I want the share of Zn replaced by Mg at which ZnSiO3 (Ibam) has a lattice parameter a of 9.5478 Å, to within 0.0040 Å. The runs are SevenNet-0 calculations in SevenNet. I can only run the calculations at 0, 25, 50, 75 and 100 %.

Starting point: 50 %, giving 9.5675 Å. Too high, and the direction is unknown after one run. Second run at 0 %: 9.5275 Å. A straight line through the last two runs reaches the target at about 25 %. The nearest available setting is 25 %, which gives 9.5472 Å. That is within the tolerance. At 25 % the value is 9.5472 Å, reached after three runs.